Among 11 crystals of three elements, which one comes to a formation energy of 0.335 eV/atom, within 0.060 eV/atom? To find out, PBEsol calculations are run in Quantum ESPRESSO, one crystal at a time. Each candidate's mean atomic mass is known beforehand:

```
candidate  structure  mean atomic mass (u)
Li3FeN2         Ibam                    17
CuAuSn2        P-6m2                   124
Ag6AuPd       P4/mmm                   119
HgCdSe2        P-4m2                   118
YSc2N3          C2/c                    37
In2AuSb3        Imm2                   132
Mg3Se2S       Cmc2_1                    44
GeSnPb12         R3m                   191
CoCu2Ag         R-3m                    73
GaIn3P4         Pmmm                    67
CaAuAs      P6_3/mmc                   104
```

The choice is guided by a trend seen earlier for crystals of three elements. Those with a higher mean atomic mass mostly show a higher formation energy.

The first candidate is In2AuSb3, with a formation energy of 0.053 eV/atom. Too low, so a higher mean atomic mass is wanted next. GeSnPb12, with 191 u, gives 0.302 eV/atom. This crystal is the one that was looked for, so the search stops here.